Candidates for a target ionisation energy among sheets that contain tellurium

Among 8 sheets that contain tellurium, one with an ionisation energy of 5.67 eV, within 0.03 eV, is sought. Calculations use r2SCAN in GPAW, one candidate per run. The crystal structures were relaxed beforehand with a different method, r2SCAN+D3(BJ).

Known band gaps of the candidates, from earlier calculations, are as follows.

| candidate | form | band gap (eV) |
|---|---|---|
| Sn4TeSe4S3 | single layer | 1.017 |
| MoTeSe | 2 layers | 1.248 |
| Bi2Te3 | 2 layers | 0.866 |
| InTe | 2 layers | 1.347 |
| Hf2TeSeS2 | single layer | 0.357 |
| As2Te3 | 2 layers | 0.624 |
| GaTe | 3 layers | 0.975 |
| BiSbTe2Se | single layer | 0.932 |

For sheets that contain tellurium, earlier results show that those with a larger band gap mostly have a higher ionisation energy. The next candidate is chosen on this basis.

Candidate 1: BiSbTe2Se. Result: 5.29 eV. To raise the value, a crystal with a larger band gap is taken: MoTeSe, at 1.248 eV. Its result is 5.67 eV. This crystal satisfies the requirement, so no further candidates are checked. Total: two runs.